The task is to find, among 12 films with (11-20) faces, a crystal whose surface energy is 0.356 J/m² to within 0.030 J/m². Each candidate is calculated separately using UPET 0.3.1 with PET-MAD-S 1.6+D3(BJ). The table below gives the mean nearest-neighbour distance of each candidate, as known from earlier calculations.

| candidate | crystal structure | film | mean nearest-neighbour distance (Å) |
|---|---|---|---|
| Zn3Se2S(11-20) | P3m1 | 6.0 Å | 2.33 |
| Ga3SbAsP(11-20) | P3m1 | 8.2 Å | 2.42 |
| GaAlP2(11-20) | P3m1 | 5.8 Å | 2.32 |
| CdSe(11-20) | wurtzite | 4.3 Å | 2.58 |
| GaInAsP(11-20) | P3m1 | 6.1 Å | 2.42 |
| HgCdTe2(11-20) | R3m | 9.4 Å | 2.78 |
| AlGaIn2P4(11-20) | P3m1 | 4.0 Å | 2.37 |
| In2CS(11-20) | P3m1 | 7.6 Å | 2.24 |
| ZnAlPS(11-20) | R3m | 13.4 Å | 2.29 |
| MgCd2O3(11-20) | P3m1 | 5.2 Å | 2.01 |
| In2AsP(11-20) | R3m | 8.5 Å | 2.55 |
| Al2InBP4(11-20) | P3m1 | 7.5 Å | 2.21 |

Earlier results for films with (11-20) faces show that those with a larger mean nearest-neighbour distance mostly have a lower surface energy, and I used this to guide my choice. The first candidate is GaAlP2(11-20), with a surface energy of 1.069 J/m². Since the result is too high, I moved to HgCdTe2(11-20), whose mean nearest-neighbour distance is larger at 2.78 Å. The result is 0.341 J/m². This crystal is the one that matches the target of 0.356 J/m², so the search is complete.